# Band gap among films that contain zinc

Target: band gap of 1.37 eV, tolerance 0.07 eV, among 11 films that contain zinc. Band gap is computed per candidate, using PBEsol in the unnamed plane-wave code. Mean nearest-neighbour distance of the candidates, from earlier calculations:

| candidate | crystal structure | film | mean nearest-neighbour distance (Å) |
|---|---|---|---|
| Zn2Cd3Se2S3(11-20) | R3m | 6.1 Å | 2.39 |
| K4ZnP2(11-20) | R-3m | 13.9 Å | 2.76 |
| LaMg2Zn2(100) | I4/mmm | 8.6 Å | 2.72 |
| Sr2ZnAsP(100) | Cmc2_1 | 8.4 Å | 2.60 |
| ZnO(100) | P4_2/mnm | 5.5 Å | 1.86 |
| ZnTe(110) | zinc blende | 10.7 Å | 2.59 |
| SrZnO2(010) | Pnma | 5.0 Å | 1.99 |
| MgZn2Cd3O6(10-10) | P31m | 15.2 Å | 1.99 |
| Zn2NiCu(110) | Pmmm | 4.2 Å | 2.47 |
| ZnGeO3(100) | Pnma | 5.1 Å | 1.85 |
| ScZnAlO4(11-20) | R3m | 4.8 Å | 1.87 |

Guide for the selection: in earlier results for films that contain zinc, mean nearest-neighbour distances and band gaps mostly move in opposite directions. First candidate: Zn2NiCu(110). Band gap: 0.00 eV. Result too low. Next candidate ZnO(100), mean nearest-neighbour distance 1.86 Å, smaller than before. Result 1.38 eV. Target met. This crystal ends the search after two runs.